Objective: a change in volume per atom of -5.0 % ± 0.3 % for Mg3PbS4 (R3m), reached by adjusting the pressure. Method: PBEsol, run in VASP 6.6.1. Only 1.5, 3, 4.5 and 6 GPa are available as settings for the runs.

The first run, at 1.5 GPa, gives -2.8 %.

With 4.5 GPa, the next run gives -7.4 %. This follows from the first run, which used the outermost setting and returned a value that was too high, so only one side of the range was left to search.

Fitting a straight line to the last two results puts the target near 2.9 GPa. A run at 3 GPa, the nearest available setting, yields -5.2 %.

This is within tolerance of the target, and the search ends.

For reference, the following table gives every run made so far, in chronological order.

| pressure (GPa) | change in volume (%) |
|---|---|
| 1.5 | -2.8 |
| 4.5 | -7.4 |
| 3 | -5.2 |